## Adjusting biaxial strain in the (001) plane to reach a chosen volume per atom in BaSr2Hf4PbO12 (I4/mmm)

For BaSr2Hf4PbO12 (I4/mmm), the volume per atom depends on the biaxial strain in the (001) plane. Runs with r2SCAN in VASP 6.6.1 find the biaxial strain in the (001) plane that gives 14.234 Å³, within 0.020 Å³. Runs are possible only at -0.5, 0, +0.5 and +1 %.

At 0 %, the first run gives 14.019 Å³.

Result so far: too low. From physics, stretching a crystal usually gives it more volume. The search therefore continues with +1 %, which gives 14.234 Å³.

The target 14.234 Å³ is met within the tolerance. The search ends here.